Determining the biaxial strain in the (0001) plane that yields a target density in W2Se3S (P3m1)

For W2Se3S (P3m1), the biaxial strain in the (0001) plane is to be found at which the density equals 9.43 g/cm³ within 0.02 g/cm³. To this end, a series of calculations is performed in tblite with GFN1-xTB. Runs were possible at -0.75, 0, +0.75 and +1.5 % only, and the discussion below is confined to these settings.

The search begins at 0 %, where the result is 9.62 g/cm³. At +1.5 %, the calculation gives 9.38 g/cm³. This setting was selected because the preceding value was too high and because stretching a crystal usually lowers its density. As the target is enclosed by the results at 0 % and +1.5 %, the search continues at +0.75 %, which lies within this interval, and gives 9.49 g/cm³. The results for the adjacent settings +0.75 % and +1.5 % bracket the target of 9.43 g/cm³, and no setting lies between them. Since neither result is within the tolerance, the search concludes without success. The best available setting is +1.5 %, which gives 9.38 g/cm³, while linear interpolation places the target at about +1.16 %.